**Ni3PdSiGe (Pmma): choosing the pressure to obtain a given mean nearest-neighbour distance**

Calculations with VASP, using PBE, are employed to determine the pressure at which the mean nearest-neighbour distance of Ni3PdSiGe (Pmma) equals 2.3865 Å to within 0.0010 Å. Calculations are, however, available only at 0, 1.5, 3, 4.5 and 6 GPa, so the answer must be drawn from these settings alone.

At 0 GPa, the calculation yields 2.3925 Å. It is known that pressure usually brings the atoms closer together. As the result obtained so far is too high, the search moves accordingly to 3 GPa, where the value is 2.3804 Å.

Taking the last two results to lie on a straight line gives an estimate of about 1.5 GPa, and the run is made at the nearest available setting, 1.5 GPa. It gives 2.3863 Å. The target of 2.3865 Å is thereby met to within the tolerance, and the search stops here.

A complete record of the runs, in the order made, is given in the table below.

```json
[
  {"pressure (GPa)": 0, "mean nearest-neighbour distance (Å)": 2.3925},
  {"pressure (GPa)": 3, "mean nearest-neighbour distance (Å)": 2.3804},
  {"pressure (GPa)": 1.5, "mean nearest-neighbour distance (Å)": 2.3863}
]
```